## Search of crystals of space group R-3m that contain arsenic for a given maximum zone-centre phonon frequency without LO shift

Target: maximum zone-centre phonon frequency without LO shift of 263.55 cm⁻¹, tolerance 10.00 cm⁻¹, among 10 crystals of space group R-3m that contain arsenic. Maximum zone-centre phonon frequency without LO shift is computed per candidate, using PBE in VASP.

For each candidate, volume per atom is already known from earlier calculations:

| candidate | volume per atom (Å³) |
|---|---|
| Cd2AsCl | 24.6 |
| As | 22.7 |
| B6As | 9.3 |
| Sb3As | 30.0 |
| LiAsO2 | 10.9 |
| AgAsS2 | 19.2 |
| Al2AsP | 17.5 |
| MgAl2As2 | 21.9 |
| CaGa2As2 | 23.7 |
| NaAsF4 | 13.2 |

For crystals of space group R-3m that contain arsenic, a larger volume per atom has mostly gone with a lower maximum zone-centre phonon frequency without LO shift in earlier results. That trend steers the selection.

Starting with Cd2AsCl, the maximum zone-centre phonon frequency without LO shift comes out as 152.07 cm⁻¹. The result is below target, so MgAl2As2, with a smaller volume per atom of 21.9 Å³, is next. It gives 409.76 cm⁻¹. A straight line through the last two results puts the target at a volume per atom of about 23.4 Å³. Closest remaining: CaGa2As2 (23.7 Å³), giving 263.74 cm⁻¹. Target met. This crystal ends the search after three runs.